We search 10 crystals of space group Immm that contain oxygen for a density of 6.587 g/cm³. The tolerance is 0.200 g/cm³. Candidates are calculated one after the other with MACE-MPA-0 in MACE.

Below, each candidate appears with its known mean atomic mass.

| candidate | mean atomic mass (u) |
|---|---|
| PdPb2O3 | 94.8 |
| Sc2TaNbO8 | 41.0 |
| Zr2TiO6 | 36.3 |
| HfTiGe2O8 | 41.6 |
| KNa3Br2O | 40.6 |
| Ti3SnO8 | 32.5 |
| Hf2GeO6 | 58.4 |
| Ir3SnO8 | 68.6 |
| TiSi2GeO8 | 25.4 |
| Ca2Cu3O5 | 35.1 |

Among crystals of space group Immm that contain oxygen, those with a higher mean atomic mass mostly have a higher density, according to earlier results. The search uses this trend.

For Zr2TiO6, the first candidate, the density is 5.585 g/cm³. Since this is too low, a crystal with a higher mean atomic mass is taken next: HfTiGe2O8, with a mean atomic mass of 41.6 u, which gives 6.452 g/cm³. HfTiGe2O8 gives 6.452 g/cm³ and so meets the target of 6.587 g/cm³ after two runs.